# Searching crystals that contain palladium for a wanted maximum atomic spin moment

Target: a maximum atomic spin moment of 4.0 μB, within 0.1 μB, among 12 crystals that contain palladium. Calculations are LAK in VASP, one candidate per run. All geometries come from an earlier relaxation with PBE. Earlier calculations give the following densities of states near the Fermi level for the candidates:

```
candidate,structure,DOS within 0.2 eV of the Fermi level (states/eV per atom)
Ni3Pd,Cu3Au type,1.142
FeCoPd2,Pmm2,0.602
MnCoPd2,Pmmm,0.644
NiPd3,Cu3Au type,1.206
CoNi2Pd,F-43m,0.809
FeNiPdPt,Cmmm,0.690
CoPd,P-3m1,0.704
NiPd,P3m1,0.875
NiPd,CsCl type,0.933
CoNiPd,I4mm,0.873
NiPd,R-3m,0.364
CoPd,WC type,0.944
```

For crystals that contain palladium, earlier results suggest that when the density of states near the Fermi level is higher, the maximum atomic spin moment is mostly smaller. That guides my next pick.

The first candidate is NiPd3, and its maximum atomic spin moment comes out as 1.1 μB.

Below target. Next candidate: MnCoPd2, density of states near the Fermi level 0.644 states/eV per atom, which is lower. It gives 4.0 μB.

This is within tolerance, so the search ends here after two runs.